Tuning the volume per atom of LiCl (rock salt) by share of Cl replaced by I

To see at which share of Cl replaced by I LiCl (rock salt) attains a volume per atom of 25.892 Å³, within 0.500 Å³, we run a sequence of calculations with r2SCAN in VASP 6.6.1. It is worth stating the constraint explicitly: the only settings available for runs are 0, 12.5, 50, 87.5 and 100 %.

The first run, at 50 %, gives 22.249 Å³.
That is too low, and from one run we cannot tell which way to go. So we try 100 % as well, which gives 26.928 Å³.
If we draw a straight line through the last two points, it meets the target near 89 %. We take 87.5 %, the closest setting we have, and obtain 25.776 Å³.
That meets the tolerance, and we can stop after three runs.